# Which of the crystals that contain fluorine has the wanted density

The task is to find, among 10 crystals that contain fluorine, one with a density of 3.560 g/cm³ ± 0.100 g/cm³. Candidates are calculated one by one with PBEsol in GPAW.

The mean atomic mass of each candidate is listed below. These values are already known.

```
candidate           mean atomic mass (u)
SrCaF4 (R-3m)                       33.9
Sc2BiF9 (Cmmm)                      39.2
NaVMnF6 (P4_2nm)                    27.0
Rb2KScF6 (I4/m)                     36.9
RbKCa2F6 (Fm-3m)                    31.9
Sr2Cu2SeOF2 (P4mm)                  54.4
CsKSnF6 (P3m1)                      45.0
BaSrPb2HF7 (Amm2)                   64.4
MnF2 (P4_2/mnm)                     31.0
MgPbF6 (P4/mmm)                     43.2
```

Among crystals that contain fluorine, those with a higher mean atomic mass mostly have a higher density. Earlier results show this. The search uses it.

1. The search starts with MgPbF6, whose density is 4.013 g/cm³.
2. Since this exceeds the target, the search moves to a lower mean atomic mass. Sc2BiF9 has 39.2 u and gives 3.511 g/cm³.

This crystal meets the target of 3.560 g/cm³. The search stops here.